We are given 16 crystals of four elements. We look for one whose volume per atom equals 12.8 Å³ to within 1.0 Å³. Each candidate is calculated separately with PBEsol in Quantum ESPRESSO.

The table below gives the known mean atomic mass of every candidate.

```
candidate           mean atomic mass (u)
HfSeSN2 (I-4m2)                       64
Ti2TaSiC2 (P3m1)                      55
In4SbP2N (Cm)                         82
TiWSi2C4 (P3m1)                       42
HfSi2GeO8 (P3m1)                      36
TlPbI2Br (P4/mmm)                    149
Ga2In4SbAs5 (C2)                      91
ZrHf2NbSe8 (P-4m2)                    98
ZrTi2PbO6 (P4/mmm)                    49
SrTaNO2 (P4mm)                        63
RbGeI2Br (Cm)                         98
Zn3BeCd3Se7 (R3m)                     78
Cs2InAgBr6 (Fm-3m)                    97
Al2InBN4 (P-42m)                      29
Ca3Ag3AsP2 (P-62c)                    65
Y2Ti2S3O3 (P-4m2)                     42
```

Among crystals of four elements, a higher mean atomic mass mostly goes with a larger volume per atom. This is known from earlier results. It helps us choose the next candidate.

Step 1: calculate Ga2In4SbAs5. The result is 27.3 Å³.

This is too high. So we choose a crystal with a lower mean atomic mass: ZrTi2PbO6, with 49 u. It gives 11.5 Å³.

The linear estimate gives a mean atomic mass of 52 u. The best match left is Ti2TaSiC2, at 55 u. The calculation gives 12.0 Å³.

The value matches the target within the tolerance. This crystal is the one sought, found after three runs.